For ZrHfO4 (P-4m2), the density is to be brought to 8.71 g/cm³, within 0.01 g/cm³, by varying the strain along [110] under uniaxial stress. Calculations with LDA in Quantum ESPRESSO supply the values. Results can be obtained at -1.6, -0.8, 0, +0.8 and +1.6 %, but not at intermediate settings.

The first run, at 0 %, gives 8.64 g/cm³. It is established that stretching a crystal usually lowers its density. With the value so far too low, the search continues at -0.8 %. The result is 8.68 g/cm³. The last two runs, joined by a straight line, meet the target near -1.40 %. Of the available settings, -1.6 % is closest. It gives 8.72 g/cm³. The search ends here, after three runs. The result is within the tolerance.